The task was to identify which of 12 crystals of space group P31m that contain nitrogen has a lattice parameter c of 5.7946 Å within 0.0200 Å. The lattice parameter c was computed successively for individual candidates with MACE-MPA-0+D3(BJ) in MACE. The mean atomic mass of each candidate is already known and is listed below.

| candidate | mean atomic mass (u) |
|---|---|
| ScAl2Ga3N6 | 32.68 |
| Al2InSi3C3N3 | 27.59 |
| AlB5N6 | 13.76 |
| AlIn5N6 | 57.09 |
| B6P5N | 19.48 |
| B6Sb5N | 57.31 |
| Al3GaIn2N6 | 38.70 |
| Al5InN6 | 27.81 |
| AlGa5N6 | 38.30 |
| AlIn2Si3C3N3 | 34.91 |
| Ga6AsN5 | 46.94 |
| B6As5N | 37.79 |

For crystals of space group P31m that contain nitrogen, earlier results indicate that the lattice parameter c is mostly larger where the mean atomic mass is higher. The search made use of this relation.

We began with Al2InSi3C3N3, for which the lattice parameter c is 5.1233 Å. With the value below the target, the search moved to AlIn5N6, a crystal with a higher mean atomic mass (57.09 u), which gives 5.6115 Å. The value lies below the target. The next candidate, B6Sb5N, has a higher mean atomic mass of 57.31 u and gives 5.7871 Å. As this value matches the target within the tolerance, the search ends with this crystal, after three runs in total.